To find the uniaxial strain along z at which SiO2 (P3_221) has a volume per atom of 13.07 Å³, within 0.02 Å³, a series of PBEsol calculations was run in the unnamed code. Runs can be performed at 0, +0.75, +1.5, +2.25 and +3 %, and at no settings in between.

The first run, at 0 %, gives 12.82 Å³. At this point the result is too low. It is known that stretching a crystal usually gives it more volume. This points the search toward +0.75 %, where the value is 12.92 Å³. The last step brought the value closer but not far enough, so +2.25 % is tried next, with a result of 13.11 Å³. As the target lies between the results for +0.75 % and +2.25 %, we choose +1.5 %, in between, and obtain 13.02 Å³. Both neighbouring settings, +1.5 % and +2.25 %, miss the tolerance, although the target of 13.07 Å³ lies between their results. The search therefore reports +2.25 % as the closest, with 13.11 Å³. Interpolating linearly between the two results gives an estimate of about +1.92 %.